### Which of the crystals that contain gallium has the wanted formation energy

Which of 10 crystals that contain gallium has a formation energy of −2.1859 eV/atom, within 0.0800 eV/atom? The formation energy is calculated with SevenNet-l3i5 in SevenNet 0.13.0, one candidate at a time.

The table below lists the volume per atom of each candidate, taken from earlier calculations.

```
candidate     structure  volume per atom (Å³)
Li2AlGaO4          C2/m                 8.768
Na8NbGaO8          C2/m                15.569
Ga3SbAs2           Imm2                25.625
Al2Ga4As3P3        P3m1                22.177
GaNi5As          P4/mmm                12.337
Al2GaInSbN3          P1                16.319
TaGaSn2O6        P4/mmm                12.821
AlGaIn3As3N2         Cm                20.481
SrTiGa2O6           R32                11.336
Mg2GaAgS4        Pmn2_1                22.633
```

Among crystals that contain gallium, a larger volume per atom has mostly gone with a higher formation energy in earlier results. The search uses this as a guide. First, Al2Ga4As3P3 is calculated, giving −0.4343 eV/atom. Since the result is too high, SrTiGa2O6 is chosen for its smaller volume per atom (11.336 Å³). It gives −2.1728 eV/atom. This meets the target: SrTiGa2O6 gives −2.1728 eV/atom, after two runs.